### Ba2SrHf4PbO12 (I4/mmm): finding the strain along [100] under uniaxial stress that gives a chosen volume per atom

We seek the strain along [100] under uniaxial stress at which the volume per atom of Ba2SrHf4PbO12 (I4/mmm) comes to 14.06 Å³, within 0.01 Å³. Each run is a calculation with r2SCAN in VASP 6.6.1. The settings open to calculation are -2.4, -1.6, -0.8 and 0 %.

At 0 %, the calculation yields 14.17 Å³. The value so far is too high. It is known that stretching a crystal usually gives it more volume. The next setting is therefore −0.8 %, on the side this points to. It gives 14.12 Å³. By a linear estimate, the target lies at about −1.76 %. The closest setting we can use is −1.6 %, which gives 14.06 Å³. The target is reached at −1.6 %, where the value is 14.06 Å³. This took three runs.